### Target ionisation energy: a search among films with (010) faces

This memo tracks a search through 12 films with (010) faces for an ionisation energy of 6.55 eV, within 0.08 eV. Each candidate is run separately with HSE06@PBE in GPAW. All structures used here come from an earlier relaxation with PBE. From earlier calculations, the candidates have the following values of band gap:

| candidate | crystal structure | film | band gap (eV) |
|---|---|---|---|
| Al3AsP2(010) | Imm2 | 17.8 Å | 1.68 |
| Zn2CdSe2S(010) | Cm | 4.1 Å | 3.23 |
| Zn3TeSeS(010) | Cm | 8.2 Å | 2.90 |
| ZnCdHgTe3(010) | Imm2 | 6.9 Å | 1.82 |
| GaAlSb2(010) | Pmc2_1 | 22.7 Å | 1.06 |
| AlGa3As2P2(010) | Cm | 6.0 Å | 1.03 |
| AlGa2InP4(010) | Cm | 7.9 Å | 2.43 |
| SiO2(010) | Pna2_1 | 14.3 Å | 5.62 |
| Ga2InN3(010) | Cm | 10.0 Å | 1.70 |
| RbAuBr3(010) | C2/m | 11.2 Å | 1.64 |
| Ge4SnTe4S(010) | Cm | 4.2 Å | 1.33 |
| LiPbIO(010) | C2/m | 4.1 Å | 4.08 |

Among films with (010) faces, those with a larger band gap mostly have a higher ionisation energy as well, judging by earlier results. That shapes which candidate we try.

1. First up is GaAlSb2(010), with an ionisation energy of 4.88 eV.
2. We fell short, so the next pick has a larger band gap. That is Zn3TeSeS(010), with 2.90 eV, giving 6.29 eV.
3. From the last two runs, a linear estimate suggests a band gap near 3.24 eV. Zn2CdSe2S(010) is closest among the rest at 3.23 eV, and it comes out at 6.60 eV.

The search is done, since this crystal is the match. Total: three runs.